Our task is to find, among 13 films that contain aluminium, a crystal whose work function is 3.9 eV, within 0.1 eV. Each candidate is calculated in turn with AM05, using SIESTA 5.4.2. For each candidate, the table lists the mean nearest-neighbour distance from earlier calculations.

```
candidate	crystal structure	film	mean nearest-neighbour distance (Å)
Sr5Al3Ga5In2(11-20)	–	11 Å, In at the surface	2.8386
Sr5Al3Ga5Cd2(11-20)	–	11 Å, Cd at the surface	2.8327
Sr5Al3Ga5Sn2(11-20)	–	11 Å, Sn at the surface	2.8289
SrAlGa(11-20)	–	11 Å, Al at the surface	2.8314
Mg3Zn5Al2(100)	–	8 Å, Al at the surface	2.6913
Al2Ni7S6(10-11)	–	12 Å, Al at the surface	2.2251
Al3Ni2(0001)	R-3m	9.9 Å	2.4900
AlRu(110)	CsCl type	10.5 Å	2.5633
Y2AlNi2(100)	Immm	6.2 Å	2.5376
Al2CuAg2(001)	Immm	20.4 Å	2.6613
Zr3Al(0001)	P6_3/mmc	7.5 Å	2.9713
AlCoRh(11-20)	P3m1	4.0 Å	2.4305
AlInP2(110)	–	8 Å, Al at the surface	2.4894
```

Among films that contain aluminium, a larger mean nearest-neighbour distance has mostly gone together with a smaller work function in earlier results, and this guides our choice. Starting with Sr5Al3Ga5In2(11-20), we obtain 3.4 eV. Too low, then, and so the next candidate should have a smaller mean nearest-neighbour distance. We take Al2CuAg2(001) (2.6613 Å) and find 3.9 eV. That is close enough to the target of 3.9 eV, so this crystal is our answer.